## The share of W replaced by Fe at which W (bcc) reaches a target net spin moment per atom

Target: a net spin moment per atom of 0.88 μB for W (bcc), within 0.08 μB, reached by adjusting the share of W replaced by Fe. Method: PBEsol, in VASP. Calculations are available only at the following settings: 25, 50, 75 and 100 %.

We begin at 75 %, which yields 1.34 μB. Since the result is too high and the direction of change is not yet known, a second setting, 100 %, is tested. It gives 2.11 μB.

A linear estimate from the last two points puts the target near 60 %, so the run is made at 50 %, the closest setting available, and gives 0.87 μB. This value satisfies the tolerance, so the protocol stops at this point.

Each run mentioned above appears once in the table below, in the order of execution.

```
share replaced (%)  net moment per atom (μB)
75                                      1.34
100                                     2.11
50                                      0.87
```